**Finding the strain along [111] under uniaxial stress at which SiGe (zinc blende) reaches a target volume per atom**

We want a volume per atom of 21.537 Å³ for SiGe (zinc blende), within 0.030 Å³. The setting to change is the strain along [111] under uniaxial stress. All runs are PBEsol calculations in VASP. The choice is limited to -2, -1, 0, +1 and +2 %. A run at a setting in between is not possible.

The first setting is 0 %. It gives 21.235 Å³. So far the result is too low. Because stretching a crystal usually gives it more volume, the next setting is +2 %. It gives 21.525 Å³. The value matches 21.537 Å³ within the tolerance, and no further run is needed.